We seek the biaxial strain in the (0001) plane at which the volume per atom of Zr2CN (R-3m) reaches 12.56 Å³ within 0.03 Å³, using calculations with PBEsol in VASP. The accessible settings are limited to -1.5, -0.75, 0, +0.75 and +1.5 %.

At 0 %, the first run yields 12.30 Å³. The current value is too low, and stretching a crystal usually gives it more volume. Accordingly, +0.75 % is tried next and yields 12.42 Å³.

From a straight line through the last two results, the target lies at about +1.63 %. We run at +1.5 %, the nearest setting available, and obtain 12.55 Å³. This is within tolerance of the target, and the search ends.